We want to find which of 13 crystals of two elements has a band gap of 2.7 eV, within 0.2 eV. We calculate the band gap for one candidate at a time with HSE06 in the unnamed plane-wave code. Each candidate comes with a known mean atomic mass, listed in the table below.

| candidate | mean atomic mass (u) |
|---|---|
| SiO2 (P3_221) | 20 |
| NaI (zinc blende) | 75 |
| GaN (P6_3/mmc) | 42 |
| BaTe (zinc blende) | 132 |
| AgF (CsCl type) | 63 |
| LiCl (CsCl type) | 21 |
| NaI (rock salt) | 75 |
| RbBr (P6_3/mmc) | 83 |
| Rb2S (antifluorite) | 68 |
| NaCl (zinc blende) | 29 |
| KI (CsCl type) | 83 |
| MoTe2 (P-6m2) | 117 |
| GeTe (R3m) | 100 |

To choose the next candidate, I rely on earlier results for crystals of two elements: those with a higher mean atomic mass mostly have a smaller band gap.

Our first calculation treats AgF and gives a band gap of 1.4 eV. To raise the result, we look for a crystal with a lower mean atomic mass. GaN, at 42 u, gives 2.7 eV. This matches 2.7 eV within the tolerance, so the search ends here after two runs.